Calculations with r2SCAN, performed in VASP 6.6.1, are used to find the pressure that brings the density of BaSnO3 (R-3) to 6.557 g/cm³ within 0.060 g/cm³. The settings accessible to the calculations are restricted to 0, 5, 10, 15 and 20 GPa.

At 0 GPa, a value of 6.227 g/cm³ is obtained. Because pressure raises the density, and the current value is too low, the search was moved to 10 GPa. There, 6.796 g/cm³ was obtained.

Assuming a linear dependence between the last two points, the target would be reached at about 5.8 GPa. At 5 GPa, the nearest setting available, 6.517 g/cm³ is obtained. Since the deviation from 6.557 g/cm³ is within the tolerance, this setting was accepted and the search was terminated after three runs.